Searching among crystals that contain indium for a target elastic constant C13

The aim here is to identify, among 11 crystals that contain indium, a crystal whose elastic constant C13 equals 43.52 GPa within 2.00 GPa. Candidates are calculated one after another with PBE in VASP. The table below lists the volume per atom of each candidate, taken from earlier calculations.

```
candidate	volume per atom (Å³)
AlInAs2 (P-4m2)	26.3
ScZnInO4 (R3m)	13.1
AlIn3O6 (R3)	12.0
AlIn2P3 (I-4m2)	24.4
Zn2In2O5 (P6_3/mmc)	13.5
CuInS2 (P6_3/mmc)	23.6
In3AsP2 (P3m1)	27.5
In3Sb2P (I-4m2)	32.9
In2AsN (P-4m2)	22.1
AlGaIn2Sb4 (P-4m2)	33.2
AlIn4As4P (R3m)	27.7
```

In earlier results for crystals that contain indium, the volume per atom and the elastic constant C13 mostly move in opposite directions, those with a larger volume per atom having a lower elastic constant C13. This serves as a guide to the choice.

1. The first candidate is AlIn4As4P, for which the elastic constant C13 comes out as 28.50 GPa.
2. This result is too low, so a crystal with a smaller volume per atom is taken next: In2AsN, with a volume per atom of 22.1 Å³. It gives 60.77 GPa.
3. On a linear estimate, the target should be met at a volume per atom near 25.1 Å³. AlIn2P3, with a volume per atom of 24.4 Å³, is the nearest of the remaining crystals and gives 50.86 GPa.
4. Drawing a straight line through the two most recent results, the target corresponds to a volume per atom of approximately 26.1 Å³. The closest remaining candidate is AlInAs2, at 26.3 Å³, which gives 42.97 GPa.

This crystal thus satisfies the criterion, and the search ends here.